# Finding the thickness of a hydrogen-capped film with (110) faces that gives SiC (zinc blende) the wanted band gap

For SiC (zinc blende), I'm looking for the thickness of a hydrogen-capped film with (110) faces that gives a band gap of 2.214 eV ± 0.030 eV, using r2SCAN in GPAW 26.7.0. Before these calculations, the structures had been relaxed with PBE. The settings we could run are 6.2, 7.7, 9.3 and 10.8 Å. Nothing in between was computed.

The first calculation, at 9.3 Å, gives 2.433 eV. Above target. To see which way to go, the next run is at 6.2 Å, with 2.883 eV. The result got worse, so the next run is on the other side, at 10.8 Å, with 2.209 eV. So 10.8 Å it is, with 2.209 eV, close enough to 2.214 eV. That took three runs.